We require a crystal, from 11 crystals of space group R3m, whose volume per atom is 30.3 Å³ (tolerance 0.4 Å³). Each candidate is calculated in turn with VASP 6.6.1 at the optPBE-vdW level. The mean atomic mass of each candidate is already known and is listed below.

```
candidate   mean atomic mass (u)
ZnS                         48.7
TaS2                        81.7
ScGe2BiS5                   62.2
MoSe2                       84.6
ScGe2BiSe5                  88.2
CSO                         20.0
ScGe2BiTe5                 115.2
ZnInPTe                     84.7
NbO2                        41.6
Sb2TeSe2                   105.8
ZnInAsTe                    95.7
```

Past results for crystals of space group R3m suggest that a higher mean atomic mass mostly means a larger volume per atom, and this is used to guide the search.

We began with NbO2, which gives 12.8 Å³. This is below the target, so a crystal with a higher mean atomic mass was chosen next: ScGe2BiTe5, whose mean atomic mass is 115.2 u. It gives 32.0 Å³. From the last two results, a linear estimate puts the target at a mean atomic mass of roughly 108.7 u. Among those left, Sb2TeSe2 is nearest with 105.8 u. It yielded 30.4 Å³. The result lies within tolerance of the target of 30.3 Å³, so the search closes with this crystal.